# Screening crystals of space group Pmmm that contain platinum by maximum atomic spin moment

Among 12 crystals of space group Pmmm that contain platinum, which one has a maximum atomic spin moment of 3.02 μB (within 0.08 μB)? We compute candidates singly with PBEsol in GPAW 26.7.0.

For each candidate, the table gives the mean nearest-neighbour distance known from earlier calculations.

```
candidate  mean nearest-neighbour distance (Å)
Co2NiPt                                 2.4366
FePd2Pt                                 2.6704
AlCo2Pt                                 2.5115
FeCoPtRh                                2.6129
MnFeCo5Pt                               2.4707
CoNiPdPt                                2.6022
FeCoNiPt                                2.5476
Fe2NiPt                                 2.4916
FeCuPt2                                 2.6352
FeNiPt2                                 2.6304
Ni2PdPt                                 2.5968
CoCu2Pt                                 2.5192
```

We let earlier results guide the choice: for crystals of space group Pmmm that contain platinum, the maximum atomic spin moment is mostly larger where the mean nearest-neighbour distance is larger.

A first calculation for FeNiPt2 yields 2.91 μB. Too low, so we turn to a larger mean nearest-neighbour distance and pick FeCuPt2 (2.6352 Å). The result is 3.07 μB. With this the target 3.02 μB is reached, and this crystal is our answer. The search uses two runs.